Density of SrTiO3 (Amm2) against pressure, aiming for a target value

Aim: find the pressure at which SrTiO3 (Amm2) has a density of 5.282 g/cm³, within 0.008 g/cm³. The runs use PET-MAD-S 1.6+D3(BJ) in UPET 0.3.1. Worth bearing in mind that runs are limited to 0, 1.5, 3, 4.5 and 6 GPa.

First run at 0 GPa: 5.161 g/cm³.
Because pressure raises the density, and the current value is too low, 3 GPa is the setting to try next. It gives 5.247 g/cm³.
A straight line through the last two runs reaches the target at about 4.2 GPa. The nearest setting available is 4.5 GPa, which gives 5.287 g/cm³.
This meets the target of 5.282 g/cm³ to within the tolerance, and the search ends.

All runs so far, in the order they were made:

```
pressure (GPa)  density (g/cm³)
0                         5.161
3                         5.247
4.5                       5.287
```